Locating a target volume per atom for CuPd (CsCl type) by scanning the biaxial strain in the (110) plane

At which biaxial strain in the (110) plane does CuPd (CsCl type) attain a volume per atom of 13.90 Å³, within 0.03 Å³? PBE calculations in Quantum ESPRESSO address this. Within this study, simulations are restricted to -1.5, 0, +1.5 and +3 %.

Initially, at −1.5 %, the value is 13.42 Å³.

Physical reasoning sets the next step: stretching a crystal usually gives it more volume. As the value is too low, the search continues at +1.5 % and obtains 13.89 Å³. This value is within the tolerance, and the search stops here after two runs.